Searching crystals that contain mercury for a given longitudinal speed of sound

The task is to find, among 12 crystals that contain mercury, one whose longitudinal speed of sound is 4.17 km/s within 0.06 km/s. The longitudinal speed of sound comes from PET-OMat-S calculations in UPET, run for one candidate at a time. Every candidate has a known mean atomic mass, shown in the following table.

| candidate | mean atomic mass (u) |
|---|---|
| MgCdHg3Te5 (Imm2) | 137.6 |
| ZnHgSe2 (P6_3mc) | 106.0 |
| Mg2ZnHg2Te5 (Cm) | 115.3 |
| MgHg3Ge2Se8 (C2) | 100.2 |
| GaCuHg2Te4 (I-4) | 130.6 |
| Mg3HgSe2S2 (Cm) | 61.9 |
| Na4Li8Hg3Pb (Pm-3m) | 59.8 |
| Cd3Hg2SeS4 (R3m) | 94.6 |
| Zn2Hg2TeS3 (P3m1) | 94.5 |
| MgHg5Te3Se3 (P3m1) | 137.2 |
| HgTe (P3_221) | 164.1 |
| Zn2Cd3HgS6 (Cm) | 71.7 |

In earlier results for crystals that contain mercury, the mean atomic mass and the longitudinal speed of sound mostly move in opposite directions. A higher mean atomic mass therefore points to a lower longitudinal speed of sound, and that guides the choice.

1. The search begins with MgHg5Te3Se3, which gives 2.79 km/s.
2. Since the value falls short, a candidate with a lower mean atomic mass comes next. That is Zn2Cd3HgS6 (71.7 u), which gives 4.12 km/s.

That is within the tolerance, so this crystal is the one being looked for.